The question is at which strain along [0001] under uniaxial stress the volume per atom of InAlN2 (P3m1) reaches 13.004 Å³, within 0.005 Å³. I answered it with PBEsol calculations in VASP 6.6.1. For reference, the setup only allows runs at 0, +0.5, +1 and +1.5 %.

I started at +1 % and got 12.967 Å³. The current value is too low, and stretching a crystal usually gives it more volume. That makes +1.5 % the sensible next step. It gave 13.001 Å³. This one is inside the tolerance, which ends the search.